Pressure required for a target c-axis product of resistivity and mean free path in In (I4/mmm)

For In (I4/mmm), the pressure giving a c-axis product of resistivity and mean free path of 7.539 ×10⁻¹⁶ Ω m², within 0.020 ×10⁻¹⁶ Ω m², was sought. The runs used PBE in GPAW. Runs were available for 0, 1, 2, 3 and 4 GPa, and only for these.

At 0 GPa, the starting point, the result was 7.843 ×10⁻¹⁶ Ω m².

Next came 2 GPa, which gave 7.553 ×10⁻¹⁶ Ω m². It was chosen because the first run, made at an extreme setting, had given a value that was too high, leaving settings on one side only. This lay close enough to 7.539 ×10⁻¹⁶ Ω m², and the search was ended after two runs.